We want to find the biaxial strain in the (001) plane at which the volume per atom of KSrHfBiO6 (F-43m) reaches 14.21 Å³, within 0.03 Å³. To answer this, we run calculations with PET-OMAD-S in UPET. Our runs are limited to the settings 0, +0.75, +1.5 and +2.25 %.

The first run, at 0 %, gives 14.05 Å³. The current value is too low, and stretching a crystal usually gives it more volume. The next setting is therefore +1.5 %. It returns 14.38 Å³. The last two runs suggest, by a straight line, that the target lies at about +0.73 %. We therefore run at +0.75 %, the closest available choice, and get 14.21 Å³. The result falls within the tolerance, so no further run is needed.